This section identifies which of 12 crystals of space group I-4m2 has a volume per atom of 21.80 Å³, within 0.70 Å³. The volume per atom is calculated for one candidate at a time with PBEsol in Quantum ESPRESSO 7.5. For each candidate, the mean atomic mass is available in advance:

| candidate | mean atomic mass (u) |
|---|---|
| Al2InN3 | 35.1 |
| BaGaCuP2 | 66.5 |
| Al2GaSb3 | 81.5 |
| ScAl2N3 | 23.5 |
| Si5Ge | 35.5 |
| TaAl2Ir | 106.8 |
| ZrVN2Cl | 41.1 |
| Cd5Te3Se2 | 110.3 |
| RbAlH4 | 19.4 |
| Si5Ge2C3 | 32.2 |
| AlIn2SbP2 | 73.4 |
| Si9Ge | 32.5 |

For crystals of space group I-4m2, previous results show a larger volume per atom in most cases where the mean atomic mass is higher. This relation directs the search.

Al2InN3 is taken first and gives 11.96 Å³.

This is too low, so a crystal with a higher mean atomic mass is taken next: Al2GaSb3, whose mean atomic mass is 81.5 u. It gives 28.92 Å³.

A linear estimate from the last two results puts the target near a mean atomic mass of 62.0 u. The nearest remaining candidate is BaGaCuP2, at 66.5 u, which yields 19.71 Å³.

By a linear estimate, the target corresponds to a mean atomic mass of about 69.9 u. AlIn2SbP2, whose mean atomic mass of 73.4 u is nearest among the remaining candidates, yields 26.16 Å³.

The search ended without a match. The results so far and the rule that guided the search place the wanted crystal at a mean atomic mass between 66.5 u and 73.4 u, but none of the untried candidates lies in that range. The closest result was that of BaGaCuP2, at 19.71 Å³.